For CsBr (CsCl type) I look for the pressure that brings the volume per atom to 34.556 Å³ within 0.400 Å³. The runs are r2SCAN+D3(BJ) calculations done in VASP. Only the settings 0, 1.5, 3 and 6 GPa are open to calculation.

I start at 0 GPa and obtain 39.399 Å³. The value so far is too high. Since pressure lowers the volume per atom, I move to 1.5 GPa, which gives 36.602 Å³. On a straight line through the last two runs the target lies at about 2.6 GPa, so I go to 3 GPa, the nearest setting on offer. It gives 34.666 Å³. This is within the tolerance, so I stop here.